The aim here is to find the thickness of a hydrogen-capped film with (311) faces at which Ge (diamond) attains an ionisation energy of 5.09 eV, to within 0.04 eV. The answer comes from calculations with PBEsol, run in VASP. Calculations are available only at the following settings: 3.5, 5.2, 7 and 8.7 Å.

The first run, at 7 Å, gives 4.85 eV. The result is too low. To learn which way the value moves, a second calculation is made at 8.7 Å, which returns 4.70 eV. The last step went the wrong way, so the next run is at 5.2 Å, on the other side. It gives 5.07 eV. That is close enough to the target of 5.09 eV, so the search stops after three runs.